At which biaxial strain in the (001) plane does the volume per atom of La3TaO7 (Cmmm) reach 15.700 Å³, to within 0.020 Å³? Calculations with PBE in VASP 6.6.1 answer this. The available settings are -1, -0.5, 0, +0.5 and +1 %, and no others.

At 0 %, the first calculation gives 15.579 Å³.

The value so far is too low. Since stretching a crystal usually gives it more volume, the next setting is +1 %, on the side this points to. It gives 15.800 Å³.

A straight line through the two latest points meets the target at roughly +0.55 %. Next is +0.5 %, the nearest available, giving 15.689 Å³.

That meets the target of 15.700 Å³ within the tolerance, so no further runs are needed.